The density of NaLaTi2O6 (I-42m) as a function of biaxial strain in the (001) plane

At which biaxial strain in the (001) plane does the density of NaLaTi2O6 (I-42m) reach 5.11 g/cm³, within 0.02 g/cm³? This is answered by calculations with MS2 in VASP. Runs can be carried out at -2.4, -1.2, 0, +1.2 and +2.4 %, and at no other setting.

The first run, at -1.2 %, gives 5.18 g/cm³. So far the value is too high. It is known that stretching a crystal usually lowers its density. The search therefore moves to +1.2 %, with the result 5.01 g/cm³.

A straight line through the last two points puts the target near -0.2 %. We run at 0 %, the nearest available setting, and obtain 5.10 g/cm³. This is within the tolerance, so the search ends.